Among 11 films with (110) faces that contain palladium, one with a surface energy of 0.713 J/m² (tolerance 0.060 J/m²) is wanted. Candidates are calculated singly with PET-OMat-S in UPET. Previous calculations provide the mean nearest-neighbour distance of every candidate, as listed below.

| candidate | crystal structure | film | mean nearest-neighbour distance (Å) |
|---|---|---|---|
| AlPd(110) | CsCl type | 8.7 Å | 2.605 |
| CoPd(110) | Pmmm | 8.5 Å | 2.492 |
| MnAlNiPd(110) | P4mm | 8.3 Å | 2.482 |
| Fe3Pd2Pt(110) | P4/mmm | 3.8 Å | 2.569 |
| LiMgHgPd(110) | F-43m | 9.2 Å | 2.758 |
| FeCo2Pd(110) | P4mm | 7.5 Å | 2.440 |
| PdSn4(110) | Ccce | 8.6 Å | 2.726 |
| Al2AgPd(110) | Heusler | 11.1 Å | 2.654 |
| CoNi2Pd2(110) | I4mm | 7.4 Å | 2.482 |
| Fe2CoPd(110) | P4/mmm | 5.7 Å | 2.469 |
| Cs2PdPt2Se4(110) | Fmmm | 11.4 Å | 2.706 |

Among films with (110) faces that contain palladium, a larger mean nearest-neighbour distance has mostly gone with a lower surface energy in earlier results. The search uses this to pick candidates. The search begins with CoNi2Pd2(110), whose surface energy is 1.854 J/m². Since the value is too high, we choose PdSn4(110), whose mean nearest-neighbour distance is larger at 2.726 Å. The result is 0.456 J/m². A linear estimate from the last two results points to a mean nearest-neighbour distance near 2.681 Å. The closest remaining candidate is Cs2PdPt2Se4(110), at 2.706 Å, with a result of 0.621 J/m². Below the target, so the search turns to a smaller mean nearest-neighbour distance. Al2AgPd(110), at 2.654 Å, yields 0.726 J/m². The search therefore ends here, with this crystal as the one sought.